We looked for the biaxial strain in its plane that brings the film height of W2MoSe2S4 (single layer) to 3.239 Å, with a tolerance of 0.004 Å, using PET-MAD-S 1.6+D3(BJ) in UPET. Only the settings 0, +1, +2 and +4 % were possible for the runs.

At 0 %, the result is 3.280 Å. The value from the first run, at the extreme setting, was too high. With only one direction left to go, we moved on to +2 %. This run gave 3.239 Å. That lies within the tolerance of the target, so no more runs are needed.